**Selecting from crystals of space group Cm by band gap**

For 10 crystals of space group Cm, LDA calculations in GPAW determine the band gap one crystal at a time until one matches 0.50 eV within 0.03 eV. We take the crystal structures from relaxations carried out with PBE.

Each candidate comes with a known mean atomic mass, listed below.

\begin{tabular}{lr}
\hline
candidate & mean atomic mass (u) \\
\hline
Al8SbP7 & 34.7 \\
AlGa5PN5 & 39.7 \\
Al6Ga2SbP7 & 40.0 \\
YSc3Al2N6 & 30.1 \\
AlIn3Sb4 & 107.3 \\
AlGa2PN2 & 37.6 \\
MnCd5Te4Se2 & 107.1 \\
Ga3SbAs2 & 80.1 \\
NbAsBr & 82.6 \\
YAl3Ga2N6 & 32.8 \\
\hline
\end{tabular}

For crystals of space group Cm, earlier results link a higher mean atomic mass to a smaller band gap in most cases, and the choice of the next candidate follows this trend.

1. The first candidate is AlGa2PN2, with a band gap of 0.00 eV.
2. The result falls short of the target. We pick YSc3Al2N6, with a lower mean atomic mass of 30.1 u, and obtain 0.53 eV.

That matches the target of 0.50 eV within the tolerance, and the search ends after two runs.